Which biaxial strain in the (0001) plane gives Hf (hcp) the wanted volume per atom

For Hf (hcp), the biaxial strain in the (0001) plane is varied until the volume per atom comes within 0.1 Å³ of 22.4 Å³. All runs use PBE in CP2K. No setting other than -2, -1, 0, +1 and +2 % is open for a run.

The search starts at 0 %. The result there is 22.6 Å³. The value so far is too high. It is known that stretching a crystal usually gives it more volume. The next setting is therefore -1 %. It gives 22.3 Å³. That is within the allowed distance from 22.4 Å³. The search is complete. Interpolation between the runs puts an exact value of 22.4 Å³ at about -0.67 %.